Out of 12 crystals that contain oxygen, we want one whose minimum direct gap comes to 2.85 eV, with a tolerance of 0.10 eV. The minimum direct gap is computed with revPBE in Quantum ESPRESSO 7.5, one candidate after another. The geometries come from an earlier relaxation with r2SCAN. For every candidate, the mean atomic mass is known beforehand and listed here.

| candidate | structure | mean atomic mass (u) |
|---|---|---|
| SnSiO4 | P2_1/c | 35 |
| ZrSiO4 | F-43m | 31 |
| Ag2PbO2 | C2/c | 91 |
| Ta2NbVO10 | Pm | 48 |
| Ta2O5 | Pmm2 | 63 |
| NaLaZr2O6 | Amm2 | 44 |
| ScNbO4 | P-4m2 | 34 |
| YNbO4 | P-4m2 | 41 |
| K2CdSe2O6 | R-3m | 40 |
| Na2CO3 | C2/m | 18 |
| NaLaTi2O6 | Fm-3m | 35 |
| NaLaSn2O6 | Fm-3m | 50 |

Among crystals that contain oxygen, a higher mean atomic mass mostly goes with a smaller minimum direct gap, according to earlier results. That helps us decide which candidate to try.

We start with K2CdSe2O6, which gives 4.22 eV.

Too high. We pick Ta2O5, whose mean atomic mass is higher at 63 u, and obtain 2.80 eV.

This crystal meets the target of 2.85 eV within the tolerance, so we stop after two runs.